For Si7Ge (P-43m), the strain along [111] under uniaxial stress is sought at which the volume per atom equals 20.50 Å³ to within 0.03 Å³. The runs use MACE-MPA-0 in MACE 0.3.16. Calculations can be done at -2, -1, 0, +1 and +2 % and at no other setting.

The first run, at 0 %, gives 20.76 Å³. It is known that stretching a crystal usually gives it more volume. With the current value too high, the search continues at -1 %, which yields 20.63 Å³. A straight line through the last two runs reaches the target at about -2.0 %. The nearest setting available is -2 %, which gives 20.51 Å³. This agrees with 20.50 Å³ to within the tolerance, and the search is complete.